LDA calculations in SIESTA locate the biaxial strain in the (100) plane that gives LiNi3Cu3Sn (Amm2) a mean nearest-neighbour distance of 2.4645 Å, within 0.0010 Å. The setup permits calculations at -2.4, -1.6, -0.8 and 0 % and at no other settings.

We start at 0 % and obtain 2.4707 Å. The current result is too high, and stretching a crystal usually moves its atoms apart. The search therefore tries −1.6 % next and obtains 2.4539 Å. A straight line through the last two runs reaches the target at about −0.59 %. The nearest available setting is −0.8 %, which gives 2.4646 Å. That meets the target of 2.4645 Å within the tolerance, and the search stops.